Our task concerns Rb2CaMgF6 (Fm-3m). We look for the strain along [001] under uniaxial stress at which its uniaxial stress is 0.4 GPa, within 0.1 GPa. The calculations use PBE and run in GPAW. Only the following settings can be chosen for a run: -1, -0.5, +0.5 and +1 %.

At -0.5 %, the first calculation yields -0.5 GPa. The current value is too low. Here the physics helps, since more stretching needs more tensile stress. The next setting is therefore +0.5 %. It gives 0.4 GPa. We have hit the target within the tolerance. The search is over.